Problem: find the strain along [111] under uniaxial stress for which the calculated volume per atom of CoSi (P2_13) lies within 0.01 Å³ of 10.32 Å³. Method: LDA, in GPAW. Only the following settings are available for runs: -1, 0, +1 and +2 %.

We begin at 0 % and obtain 10.37 Å³. Here stretching a crystal usually gives it more volume. With the value so far too high, that places the next run at -1 %, and the result there is 10.32 Å³. This result is close enough to the target of 10.32 Å³, and we stop here after two runs.